**Looking among crystals that contain niobium for a given Young's modulus**

Among 12 crystals that contain niobium, I want the one whose Young's modulus comes to 164.1 GPa within 10.0 GPa. The Young's modulus is calculated with SevenNet-0 in SevenNet 0.13.0, candidate by candidate. Earlier calculations give the following formation energy for the candidates:

| candidate | structure | formation energy (eV/atom) |
|---|---|---|
| ScNbFe4 | F-43m | -0.2775 |
| Ta8Nb2B5 | C2/m | -0.5073 |
| TiNb3N4 | P-6m2 | -1.1345 |
| ZrHf2NbO8 | R3m | -3.1570 |
| ZrNbN2 | P4/nmm | -1.3480 |
| Nb4CN3 | Cmmm | -0.8599 |
| Y3NbO7 | Cmmm | -3.2729 |
| Rb2NbAsP | Immm | -0.2172 |
| Nb2SiC | R-3m | -0.5735 |
| Nb4AsP3 | C2 | -0.8672 |
| Nb3Mo2CN4 | Amm2 | -0.6147 |
| Hf3NbAl12 | Im-3m | -0.4492 |

For crystals that contain niobium, earlier results suggest that the Young's modulus is mostly lower where the formation energy is higher. I pick candidates on that basis.

For Nb4CN3, the first candidate, the Young's modulus is 206.9 GPa.

Too high. I switch to a higher formation energy, choosing Hf3NbAl12 at -0.4492 eV/atom: 60.5 GPa.

A straight line through the last two results puts the target at a formation energy of about -0.7398 eV/atom. Of the candidates left, Nb3Mo2CN4 is nearest (-0.6147 eV/atom), and it gives 335.8 GPa.

Too high, so next a crystal with a higher formation energy: Ta8Nb2B5, at -0.5073 eV/atom. It gives 90.5 GPa.

Too low. I switch to a lower formation energy, choosing Nb2SiC at -0.5735 eV/atom: 167.6 GPa.

That is the one. I stop here.